At which biaxial strain in the (001) plane does the mean nearest-neighbour distance of BaAl4 (I4/mmm) come to 2.894 Å, within a tolerance of 0.002 Å? Calculations with r2SCAN, carried out in VASP, are used to answer this. Runs were possible at 0, +1.5, +3 and +4.5 % only, and the discussion below is confined to these settings.

A first run is made at +1.5 %, yielding 2.887 Å. At +4.5 %, the calculation gives 2.912 Å. This setting was selected because the preceding value was too low and because stretching a crystal usually moves its atoms apart.

A straight line through the last two results reaches the target at about +2.3 %. The nearest available setting is +3 %, which gives 2.899 Å. It follows that none of the available settings satisfies the criterion. The target of 2.894 Å lies between the values obtained at +1.5 % and +3 %, two neighbouring settings, but each deviates by more than the tolerance. The smaller deviation belongs to +3 %, at 2.899 Å. By linear interpolation, the target would be reached at approximately +2.4 %.